# Determination of the thickness of a film with (110) faces at which NaCl (rock salt) reaches a target electron affinity

The question is at which thickness of a film with (110) faces the electron affinity of NaCl (rock salt) equals 1.765 eV, to within 0.008 eV. It is answered by HSE06@PBE calculations carried out in GPAW. The crystal structures were relaxed beforehand with PBEsol. Runs are available only at the following settings: 4, 7.9, 11.9 and 15.8 Å.

Starting at 7.9 Å, the result is 1.696 eV. Since the value falls short of the target and a single point gives no slope, a run at 11.9 Å follows. Result: 1.636 eV.

The value moved away from the target, so the setting is changed to the other side, 4 Å. Result: 1.760 eV. This is within the tolerance, and the search ends.

Each run described above appears below, ordered by time of execution.

```
thickness (Å)  electron affinity (eV)
7.9                             1.696
11.9                            1.636
4                               1.760
```